We want to know at which biaxial strain in the (100) plane the density of states near the Fermi level of Hf2TiCrN4 (P2/m) reaches 0.492 states/eV per atom, within 0.004 states/eV per atom. We answer this with PBEsol calculations in FLEUR MaX-R8.1. The structures were not relaxed with the method used for these calculations. They come from an earlier relaxation with PBE. Runs are available at -1.5, 0, +1.5 and +3 % and at no other settings.

The search opens with a run at 0 %, which gives 0.408 states/eV per atom. Since the result is below the target and one run gives no direction, we add a run at -1.5 %, which yields 0.405 states/eV per atom. The direction was wrong. A run at +1.5 %, on the other side, yields 0.436 states/eV per atom. The last step did not go far enough, although its direction was right. A run further along, at +3 %, yields 0.490 states/eV per atom. That is within the tolerance, and the search stops here, after four runs in total.